Among 13 crystals that contain silicon, which one reaches an effective hole mass of 1.02 mₑ within 0.08 mₑ? r2SCAN+D3(BJ) calculations in GPAW test one candidate at a time. Each candidate's band gap, as found in earlier calculations, appears in the table below.

```
candidate,band gap (eV)
SiP2 (Pbam),1.328
Mg2Si (antifluorite),0.430
SiSnSe3S (P3m1),0.681
SiBiTe3 (P-31m),0.942
SiSn3Se4S4 (P-3m1),0.682
SrGaSiH (P3m1),0.688
Si2H2O3 (R-3),6.947
SiPCl (Cc),0.944
GeSiC2 (P-6m2),1.794
CuSiH12N2O6 (P-1),1.560
SiBr4 (P2_1/c),4.658
SiS2 (P4_2/nmc),1.932
Si3N4 (P6_3/m),5.027
```

Among crystals that contain silicon, a larger band gap has mostly gone with a larger effective hole mass in earlier results, and the search uses this as a guide.

The first candidate is SiP2, with an effective hole mass of 0.69 mₑ.

To raise the result, a crystal with a larger band gap is taken: SiS2 (1.932 eV). Its result is 0.98 mₑ.

The result lies within the tolerance, so this crystal is the one sought. The search took two runs.